The aim here is to find the pressure that gives Hf2Ti3O10 (R-3m) a lattice parameter c of 41.682 Å, within 0.040 Å. All runs use PBE, in CP2K. Runs are available only at 0, 5, 10 and 15 GPa.

A first run is made at 0 GPa. The result is 41.974 Å.
The result so far is too high. Since pressure usually shortens the lattice parameters, the next setting is 10 GPa. It gives 41.445 Å.
A linear estimate from the last two runs puts the target near 5.5 GPa. The closest available setting is 5 GPa, which gives 41.699 Å.
That is within the tolerance, so no further run is needed.

The table that follows summarises the runs. Their order is the order of calculation.

```
pressure (GPa)   c (Å)
0               41.974
10              41.445
5               41.699
```